**Searching among crystals of space group I4/mmm that contain selenium for a target formation energy**

Using SevenNet 0.13.0 with SevenNet-0, we calculate the formation energy of one candidate at a time until one of the 8 crystals of space group I4/mmm that contain selenium comes within 0.03 eV/atom of -0.37 eV/atom. The mean atomic mass of all candidates is known beforehand and is given in the table.

| candidate | mean atomic mass (u) |
|---|---|
| AgTe2Se | 110.5 |
| Ga2Cu2SeS3 | 55.2 |
| Sn3SeS2 | 83.2 |
| Na2HgSe2 | 80.9 |
| Mg4CuSe5 | 55.6 |
| Ge3Te2Se | 92.0 |
| KNi2Se2 | 62.9 |
| Mg5SeS4 | 32.9 |

Earlier results for crystals of space group I4/mmm that contain selenium show that those with a higher mean atomic mass mostly have a higher formation energy. We use this to guide the choice.

We begin with Na2HgSe2, which gives -0.75 eV/atom. The result is below the target, so the next candidate should have a higher mean atomic mass. We take AgTe2Se, whose mean atomic mass is 110.5 u, and get -0.05 eV/atom. From the last two results, a straight line suggests a mean atomic mass of roughly 97.0 u. Among the candidates still open, Ge3Te2Se is closest with 92.0 u. It gives -0.13 eV/atom. The result is above the target, so the next candidate should have a lower mean atomic mass. We take Sn3SeS2, whose mean atomic mass is 83.2 u, and get -0.41 eV/atom. After four runs, the search ends without a match. The results so far, together with the rule that guided the search, place the wanted crystal at a mean atomic mass between 83.2 u and 92.0 u, but none of the untried candidates falls in that range. The closest result was that of Sn3SeS2, at -0.41 eV/atom.